The aim is to find the biaxial strain in the (110) plane for which Ta3Au (Pm-3n) has a density of 18.220 g/cm³, with a tolerance of 0.050 g/cm³. Each run is a calculation with PBEsol in VASP 6.6.1. Calculations are available only at the following settings: -3, -1.5, 0, +1.5 and +3 %.

Starting at 0 %, we obtain 17.713 g/cm³.

We know that stretching a crystal usually lowers its density. With the value too low, the next run uses -3 % and gives 18.206 g/cm³.

Since this is within the tolerance, the search is complete.